We want a crystal with a minimum direct gap of 0.753 eV, within 0.070 eV, from a list of 13 crystals of space group P3m1. Method: PBE+D3, program: CP2K, one candidate per run. Earlier calculations give the volume per atom for all candidates, collected in this table.

```
candidate,volume per atom (Å³)
Zn5PbS6,21.5
ZnSiN2,10.6
Ga2BP3,17.5
Al2GaAs3,23.3
Zn5SnS6,21.3
MgZn5S6,20.1
Cd2HgS3,25.5
Al4TeSeS2,24.9
Ag2PbAsI,27.9
CaGaSnH,20.3
AlBN2,8.2
CaGaSiH,16.9
Si5SnC6,11.3
```

Earlier work on crystals of space group P3m1 suggests a rule of thumb: where the volume per atom is larger, the minimum direct gap is mostly smaller. We follow it here.

Run 1 is Si5SnC6, and the minimum direct gap comes out as 2.478 eV.

Since the value exceeds the target, the next candidate is CaGaSnH, whose volume per atom is larger at 20.3 Å³. Its result is 0.799 eV.

This is the crystal we were looking for, found after two runs.